The task: find, among 10 point defects in crystals that contain sulfur, a crystal whose change in volume per atom equals −0.54 % to within 0.10 %. PET-OMat-S+D3(BJ) calculations in UPET 0.3.1 handle one candidate at a time. From earlier calculations we already know the distance to the site's neighbours of every candidate. The table collects these values.

| candidate | crystal structure | defect | mean distance to neighbours (Å) |
|---|---|---|---|
| MgHg4S5 | I-4m2 | 20% P | 2.511 |
| CdHgTeS | Cm | 25% Ga, +1.5% biaxial strain in the (11-20) plane | 2.519 |
| LiCrS2 | C2/m | Ni-doped, cell of 32 atoms | 2.364 |
| SnS2 | CdI2 type | Bi-doped, cell of 27 atoms | 2.962 |
| MoTeS | Cm | V-doped, cell of 27 atoms | 2.611 |
| WMoTeS3 | P3m1 | In-doped, cell of 24 atoms | 2.559 |
| AgBiSCl2 | Cmcm | Sn-doped, cell of 30 atoms | 2.986 |
| Mg4Te2SeS | Amm2 | Br-doped, cell of 32 atoms | 2.862 |
| HfSeS | P-3m1 | I-doped, cell of 24 atoms | 2.924 |
| Mo4TeSe4S3 | Cm | As-doped, cell of 24 atoms | 2.557 |

To choose candidates, we use a trend from earlier results: among point defects in crystals that contain sulfur, a larger distance to the site's neighbours mostly comes with a larger change in volume per atom. We start with MgHg4S5 with 20% P, which gives −0.94 %. Since the value is too low, we choose In-doped WMoTeS3, with a larger distance to the site's neighbours of 2.559 Å, and obtain 2.53 %. A straight line through the last two results places the target at a distance to the site's neighbours of about 2.517 Å. Among the remaining candidates, CdHgTeS with 25% Ga comes nearest, with 2.519 Å, and gives −1.68 %. A linear estimate from the last two results suggests a distance to the site's neighbours of roughly 2.530 Å. The closest remaining candidate is As-doped Mo4TeSe4S3 (2.557 Å), which yields −0.60 %. The result satisfies the target −0.54 %, so the search ends here. It takes four runs.